**Crystals that contain yttrium screened for elastic constant C44**

The task is to find, among 12 crystals that contain yttrium, one with an elastic constant C44 of 31.2 GPa, within 4.0 GPa. Candidates are calculated one by one with PET-OMAD-S+D3(BJ) in UPET. Below are the candidates with their formation energy, taken from earlier calculations.

<table>
<tr><th>candidate</th><th>structure</th><th>formation energy (eV/atom)</th></tr>
<tr><td>YInN2</td><td>R-3m</td><td>-1.004</td></tr>
<tr><td>YScAl2N4</td><td>P-42m</td><td>-1.472</td></tr>
<tr><td>YAgSe2</td><td>P3m1</td><td>-1.158</td></tr>
<tr><td>YScGa2N4</td><td>R-3m</td><td>-1.134</td></tr>
<tr><td>YAl2InN4</td><td>R3m</td><td>-1.042</td></tr>
<tr><td>Y3Sc2InN6</td><td>P-3m1</td><td>-1.709</td></tr>
<tr><td>Y2Al3GaN6</td><td>P3m1</td><td>-1.272</td></tr>
<tr><td>YScAl2N4</td><td>R-3m</td><td>-1.652</td></tr>
<tr><td>YSc6N7</td><td>R-3m</td><td>-2.181</td></tr>
<tr><td>YAl2GaN4</td><td>P-42m</td><td>-1.190</td></tr>
<tr><td>YSc2InN4</td><td>I-4m2</td><td>-1.540</td></tr>
<tr><td>Y2GaInN4</td><td>P-42m</td><td>-0.911</td></tr>
</table>

Earlier work on crystals that contain yttrium links formation energy to elastic constant C44. A higher formation energy mostly comes with a lower elastic constant C44. The choice of candidates follows this.

1. The first candidate is Y3Sc2InN6. Its elastic constant C44 comes out at 112.0 GPa.
2. Above target. We move to a higher formation energy and calculate YScGa2N4, at -1.134 eV/atom. This gives 71.7 GPa.
3. Since the result is too high, the next choice is Y2GaInN4, with a higher formation energy of -0.911 eV/atom. The calculation gives 33.7 GPa.

The result matches the target within the tolerance. The search ends with this crystal after three runs.